## Progress on a search of crystals that contain germanium by minimum direct gap

Which of the 9 crystals that contain germanium reaches a minimum direct gap of 5.31 eV, within 0.20 eV? We answer this by calculating candidates one at a time with HSE06 in VASP 6.6.1. Before these calculations, the structures had already been relaxed with r2SCAN.

To guide the choice, the table gives the mean atomic mass of every candidate, which we already have.

| candidate | structure | mean atomic mass (u) |
|---|---|---|
| LaTaSiGeO8 | I-4m2 | 45.7 |
| Li2ZnGeTe2Se2 | P1 | 70.6 |
| SiGe9 | I-4m2 | 68.2 |
| GeSnO4 | Pnc2 | 42.6 |
| Ti3GeO8 | Pmmm | 28.7 |
| Ge7Sn5 | C2 | 91.8 |
| SiGeO4 | Cmmm | 27.5 |
| SiGe | Imm2 | 50.4 |
| Ca2Ge | Pnma | 50.9 |

Among crystals that contain germanium, a higher mean atomic mass has mostly gone together with a smaller minimum direct gap in earlier results. That trend helps decide which candidate to try next.

For the first candidate, Li2ZnGeTe2Se2, the result is 2.37 eV. This falls short of the target. A candidate with a lower mean atomic mass is needed, and GeSnO4, with a mean atomic mass of 42.6 u, gives 3.25 eV. That is too low, so the next candidate should have a lower mean atomic mass. We chose SiGeO4, whose mean atomic mass is 27.5 u, and it gives 5.26 eV. We stop with SiGeO4, whose result of 5.26 eV is close enough to 5.31 eV. It took three runs.